Task: search 10 crystals that contain selenium for a formation energy of -0.78 eV/atom within 0.02 eV/atom, running PBEsol in the unnamed code for one candidate at a time.

For each candidate, the mean atomic mass is given:

```
candidate     structure  mean atomic mass (u)
Cd2SeS             R-3m                    84
Nb4P4SeS3            C2                    56
ScPSe2S2             C2                    50
Cu3SbSe4          I-42m                    79
ZnBe2CdTe3Se         Cm                    82
Sn2SeS             R-3m                    87
GaInTeSe           Ima2                    98
In2Ag2TeSe3        Fmm2                   101
Hg4Sn2Te3Se3         Cm                   138
PtSn3SeS7           R3m                    71
```

Guide: in earlier results for crystals that contain selenium, the formation energy is mostly higher where the mean atomic mass is higher.

First, ZnBe2CdTe3Se. Its formation energy comes out as -0.43 eV/atom.

To bring the value down, we choose a lower mean atomic mass. ScPSe2S2 has 50 u and gives -0.77 eV/atom.

The search ends here: this crystal is the one sought, after two runs.